Selecting from crystals of space group Cmmm by their mean nearest-neighbour distances

Calculations with r2SCAN, carried out in VASP 6.6.1 for one candidate after another, are used to find which of 12 crystals of space group Cmmm has a mean nearest-neighbour distance of 2.58 Å within 0.03 Å.

Already available for all candidates is the mean atomic mass, listed in the following table.

| candidate | mean atomic mass (u) |
|---|---|
| Co3NiSi8 | 38.35 |
| NbSi3C4 | 28.15 |
| Al4CuPt | 61.09 |
| Ba2Cl2O | 72.31 |
| Zr2TiPb3O9 | 66.39 |
| ZnCd3Te4 | 114.13 |
| HfSnS4 | 70.91 |
| Al4CoPtIr2 | 93.30 |
| NbW3Si8 | 72.43 |
| Al6Ni2CuPt3 | 77.34 |
| Mg3ZnO4 | 25.29 |
| AuSn | 157.84 |

Previous results for crystals of space group Cmmm indicate that a higher mean atomic mass mostly comes with a larger mean nearest-neighbour distance. Candidates are chosen with this in mind.

1. A first calculation, for ZnCd3Te4, yields a mean nearest-neighbour distance of 2.84 Å.
2. Above the target as it is, this result calls for a crystal with a lower mean atomic mass. The choice falls on Al6Ni2CuPt3, with 77.34 u, which gives 2.58 Å.

Here the target of 2.58 Å is met, and the crystal in question has been found after two runs.